**Selecting crystals that contain aluminium by their minimum direct gap**

We looked for a minimum direct gap of 9.73 eV, within 0.20 eV, among 11 crystals that contain aluminium. One candidate at a time was calculated with LC-ωPBE in VASP 6.6.1. Before these calculations, the structures were relaxed with r2SCAN, which is a different method. Each candidate is listed below with its known mean atomic mass.

```
candidate	structure	mean atomic mass (u)
Al3AuAs2Se2	P-4m2	73.2
AlN	rock salt	20.5
GaAlN2	Pmn2_1	31.2
Al3CuAs2Se2	P-4m2	56.5
LiAlC	half-Heusler	15.3
MgAl2Se4	I-42m	56.3
LiAl3As2Se2	P-4m2	49.5
AlBN2	Pmc2_1	16.5
GaAlN2	Pmc2_1	31.2
AlBN2	Pmn2_1	16.5
Al2SbP	R3m	51.7
```

Earlier results for crystals that contain aluminium show that those with a higher mean atomic mass mostly have a smaller minimum direct gap. This trend guides the choice of candidates.

We started with AlN, which gave 13.13 eV. To lower the result, the next candidate needed a higher mean atomic mass. LiAl3As2Se2, with 49.5 u, gave 7.23 eV. The last result fell short of the target. We therefore moved to a lower mean atomic mass and calculated GaAlN2 (Pmn2_1) (31.2 u), obtaining 9.85 eV. It is therefore the crystal that was looked for. The search required three runs.